The question is which thickness of a film with (110) faces brings the minimum direct gap of InAs (zinc blende) to 1.19 eV, with a tolerance of 0.02 eV. It is answered with HSE06+D3(BJ) calculations in VASP. Before the present calculations, each structure was relaxed with PBE. The available settings are limited to 6.6, 8.7, 10.9 and 13.1 Å.

Starting at 6.6 Å, the result is 1.44 eV. The first run used the setting at one end of the range. Its value was too high. Only settings on one side are left, so 10.9 Å is next. It gives 1.18 eV. The run at 10.9 Å gives 1.18 eV, which meets the target of 1.19 eV after two runs.